Sought is the one among 11 crystals of space group I4/m whose shear modulus equals 23 GPa within 4 GPa. Each candidate is calculated in turn with PBEsol using the unnamed code. Known values of volume per atom, from earlier calculations, are collected in the table below for all candidates.

| candidate | volume per atom (Å³) |
|---|---|
| Sr2TiNbO6 | 12.3 |
| Hf5Se4 | 20.5 |
| Ba2CaWO6 | 14.5 |
| BaPt4Si4 | 18.2 |
| Sn4S5 | 23.8 |
| Ba4CaO5 | 19.2 |
| Pd4W | 14.5 |
| Sc5GeTe4 | 23.7 |
| Y4HfN5 | 13.6 |
| Pt4W | 15.0 |
| Ni4W | 11.3 |

Guiding the choice is a trend seen in earlier results for crystals of space group I4/m: a larger volume per atom mostly goes with a lower shear modulus.

1. First comes BaPt4Si4, whose shear modulus comes out as 51 GPa.
2. With the value above the target, Hf5Se4 is tried next for its larger volume per atom of 20.5 Å³. The result is 52 GPa.
3. Contrary to the rule of thumb, the result for Hf5Se4 is further from the target. The volume per atom alone does not settle the matter, and the search proceeds. The next candidate, Sc5GeTe4, has a larger volume per atom (23.7 Å³), as the last result was too high. It gives 38 GPa.
4. The next candidate, Sn4S5, has a larger volume per atom (23.8 Å³), as the last result was too high. It gives 22 GPa.

With this crystal found, the search is complete after four runs.